At which share of Te replaced by Se does the lattice parameter a of LiScTe2 (R3m) reach 4.2499 Å, within 0.0200 Å? We answer this with a series of PET-OMat-S+D3(BJ) calculations in UPET 0.3.1. Only the settings 0, 25, 50, 75 and 100 % were available for the calculations, and any answer must be drawn from them.

Starting at 50 %, the calculation returns 4.4635 Å. The result lies above the target, and with only one run the direction is unknown, so a second run follows at 75 %, giving 4.3244 Å. A linear estimate from the last two runs points to about 88 %, so we run at 100 %, the closest available setting, and obtain 4.2371 Å. At 100 %, the value of 4.2371 Å satisfies the target of 4.2499 Å, which completes the search in three runs.

The table below lists every run described above, in the order in which it was made.

```json
[
  {"share replaced (%)": 50, "a (Å)": 4.4635},
  {"share replaced (%)": 75, "a (Å)": 4.3244},
  {"share replaced (%)": 100, "a (Å)": 4.2371}
]
```